The mean nearest-neighbour distance of KNbO3 (P4mm) is to be brought to 2.1145 Å, within 0.0020 Å, by choosing the shear strain between [110] and [001]. MACE-MPA-0+D3(BJ) calculations in MACE 0.3.16 are used. The possible settings are 0, +1.8, +3.6 and +5.4 %. Values between them were not calculated.

A first calculation at +3.6 % yields 2.0867 Å. The value is too low. With only one run, the direction is unclear. A run at 0 % gives 2.1144 Å. This is close enough to the target. The search took two runs in all.